AlN (wurtzite): the biaxial strain in the (0001) plane required for a given band gap

It was to be found at which biaxial strain in the (0001) plane the band gap of AlN (wurtzite) comes to 3.787 eV, within 0.020 eV. For this, calculations were run with PBEsol in the unnamed code. Only -0.75, 0, +0.75 and +1.5 % are available as settings for these runs.

The search was started at +0.75 %, where 3.942 eV was obtained. Too high a value was obtained, and one run does not show which way to go. A second run at -0.75 % gave 4.248 eV. By a linear estimate through the last two runs, about +1.51 % would be needed. At +1.5 %, the nearest setting available, 3.790 eV was obtained. This lies within the tolerance, and the search was stopped after three runs.